A search among point defects in crystals that contain magnesium for a given maximum gap near the Fermi level

Which of 15 point defects in crystals that contain magnesium has a maximum gap near the Fermi level of 3.136 eV, within 0.100 eV? The maximum gap near the Fermi level is calculated with r2SCAN in VASP 6.6.1, one candidate at a time. The distance to the site's neighbours of each candidate is known from earlier calculations and is listed below.

```
candidate    crystal structure                                            defect  mean distance to neighbours (Å)
MgZnSe2                   R-3m                        Ga-doped, cell of 28 atoms                             2.69
Ca3LiMgB3N6               R-3m                         C-doped, cell of 28 atoms                             1.42
MgPbSeS                  P-6m2  25% Al, +1.6% biaxial strain in the (0001) plane                             2.73
MgZnSiO4                    Cm                         B-doped, cell of 28 atoms                             1.64
Mg7ZnO8                   P2/m                                          12.5% Cl                             2.68
Mg3In2SiO8                  Cm                         F-doped, cell of 28 atoms                             1.92
SrMg2N2                   P4mm                                          8.33% Cu                             2.25
Mg2SiO4                 Cmc2_1                        Sb-doped, cell of 42 atoms                             2.09
MgSiN2                   I-42d                        Sb-doped, cell of 40 atoms                             2.34
Mg2ZnCdS4                  R3m                        Br-doped, cell of 32 atoms                             2.74
MgPbSe2                   R-3m                        Ag-doped, cell of 28 atoms                             2.87
Mg2Ge             antifluorite                        Al-doped, cell of 48 atoms                             2.66
KNaMg2F6                P4/mmm                                           16.7% O                             2.02
Mg2SiSnO6                   R3                         B-doped, cell of 40 atoms                             2.18
MgZnO2                     R3m                        Ag-doped, cell of 32 atoms                             2.19
```

Among point defects in crystals that contain magnesium, those with a larger distance to the site's neighbours have mostly had a smaller maximum gap near the Fermi level in earlier results, and the search uses this as a guide.

Candidate 1 is Ga-doped MgZnSe2, and the result is 0.540 eV. This is below the target, so the next candidate has a smaller distance to the site's neighbours: F-doped Mg3In2SiO8, with a distance to the site's neighbours of 1.92 Å. It gives 2.035 eV. With the result too low, the search turns to a smaller distance to the site's neighbours. B-doped MgZnSiO4, with 1.64 Å, gives 3.089 eV. The search ends here, since this crystal meets the target within the tolerance.